# Finding the pressure that gives Mo2Te3Se (P3m1) a chosen minimum direct gap

At which pressure does the minimum direct gap of Mo2Te3Se (P3m1) reach 0.97 eV, within 0.01 eV? Calculations with rev-vdW-DF2 in VASP answer this. Calculations are available only at the following settings: 0, 1, 2 and 4 GPa.

The first run, at 0 GPa, gives 0.84 eV. Since the first run already sat at one end of the range of settings and its value was too low, the remaining candidates all lie on one side of it. Of these, 1 GPa comes next, and it gives 0.88 eV. If we draw a straight line through the last two results, it meets the target near 3.2 GPa. We run at 4 GPa, the closest setting available, and obtain 0.97 eV. This is within the tolerance of the target, so the search ends here.